For 11 crystals that contain sulfur, the Young's modulus is computed candidate by candidate with SevenNet-0 in SevenNet until one reaches 27.61 GPa within 2.00 GPa. For each candidate, the formation energy is available from earlier calculations and is given in the table below.

```
candidate          formation energy (eV/atom)
Hg5Se2S3 (Cm)                          -0.158
Cu7HgTe2S6 (P3m1)                      -0.122
CaYPS (P4/mmm)                         -1.814
CaYAsS (P4/mmm)                        -1.775
Mg3Se2S (P3m1)                         -1.300
Ga2Se2S (Cm)                           -0.607
Hf2Sn2SeS7 (Cm)                        -0.960
MnZnS2 (R3m)                           -0.685
MgCd4HgS6 (Cm)                         -0.678
Cd6Te3SeS2 (P31m)                      -0.534
Pb2SeS (P4/mmm)                        -0.549
```

Among crystals that contain sulfur, previous calculations indicate that those with a higher formation energy mostly have a lower Young's modulus, which is used to select the next candidate.

1. The search starts with MgCd4HgS6: 41.21 GPa.
2. Since the result is too high, the next candidate has a higher formation energy. Hg5Se2S3, with -0.158 eV/atom, gives 30.63 GPa.
3. This is above the target, so the next candidate has a higher formation energy: Cu7HgTe2S6, with a formation energy of -0.122 eV/atom. It gives 26.35 GPa.

This is the crystal that was sought, and the search ends.